Searching crystals of the CsCl type for a chosen Drude plasma energy

We searched 12 crystals of the CsCl type for one with a Drude plasma energy of 6.2 eV, within 0.2 eV, computing the Drude plasma energy of each candidate in turn with PBE in FLEUR. The crystal structures had been relaxed beforehand with PBEsol.

Earlier calculations give the Fermi velocity of each candidate, listed below.

| candidate | mean Fermi velocity (×10⁵ m/s) |
|---|---|
| LuAu | 7.19 |
| TaMo | 8.09 |
| AuIr | 3.66 |
| YZn | 2.89 |
| TiRu | 7.32 |
| ScAg | 4.44 |
| CaHg | 7.88 |
| WSi | 4.74 |
| YTl | 3.61 |
| ZnAu | 14.58 |
| YAu | 6.09 |
| VRu | 3.09 |

Earlier results for crystals of the CsCl type show that those with a higher Fermi velocity mostly have a higher Drude plasma energy, which guides the choice among these candidates. The first candidate is TiRu, whose Drude plasma energy comes out as 5.0 eV. The result is under the target, so the next choice was TaMo, with its higher Fermi velocity of 8.09 ×10⁵ m/s. It gives 8.2 eV. A linear estimate from the last two results points to a Fermi velocity of about 7.61 ×10⁵ m/s. Among those left, CaHg (7.88 ×10⁵ m/s) is closest, with a result of 6.4 eV. With this the target of 6.2 eV is met within the tolerance, and this crystal is the answer.